Goal: find which of 13 crystals of space group P1 has an effective hole mass of 1.62 mₑ, within 0.10 mₑ. We calculate the effective hole mass one candidate at a time with PBE in VASP 6.6.1.

Earlier calculations give the band gap for each candidate, listed in the table below.

```
candidate       band gap (eV)
Mg3ZnGe2Sn2N8           1.353
Si5C7                   0.828
Cs4GaB3Se12             1.634
Zn2CdSnO4               0.450
Al2Ga3InP6              1.623
Si16Ge3C                0.351
Li2In2SiGe3O12          2.667
Al3In3AsP5              1.412
In2CuSe3Br              0.564
MgZn3Si2Ge2N8           2.724
Mg2ZnCdTe4              1.334
Ga4In4As3P5             0.296
AlIn5WO12               2.069
```

Within crystals of space group P1, earlier results show that a larger band gap mostly means a larger effective hole mass. The search relies on this rule for these crystals only.

We start with In2CuSe3Br and get 0.59 mₑ.

We need a higher value and turn to Mg3ZnGe2Sn2N8, with a larger band gap of 1.353 eV. It returns 0.51 mₑ.

The result for Mg3ZnGe2Sn2N8 moves away from the target, against the rule of thumb. So the band gap is not all that counts, and we continue. We need a higher value and turn to AlIn5WO12, with a larger band gap of 2.069 eV. It returns 3.35 mₑ.

A straight line through the last two results puts the target at a band gap of about 1.633 eV. Of the candidates left, Cs4GaB3Se12 comes nearest (1.634 eV) and gives 1.62 mₑ.

This crystal fits 1.62 mₑ, so the search closes after four runs.